At what share of Cd replaced by Mg does the density of CdO (rock salt) reach 3.7 g/cm³ within 0.2 g/cm³? Runs with PBEsol in VASP settle this. Calculations are available only at 0, 25, 50, 75 and 100 %, so the answer must be chosen from these settings.

At 50 %, the starting point, the result is 6.0 g/cm³. This is too high, and one run does not show which way to go, so a second run follows at 0 %. It gives 8.2 g/cm³. With the previous step leading away from the target, a run on the opposite side at 75 % gives 4.9 g/cm³. The change was in the right direction yet fell short, and 100 % is tried next, with 3.6 g/cm³ as the result. The result is within the tolerance, which ends the search after four runs.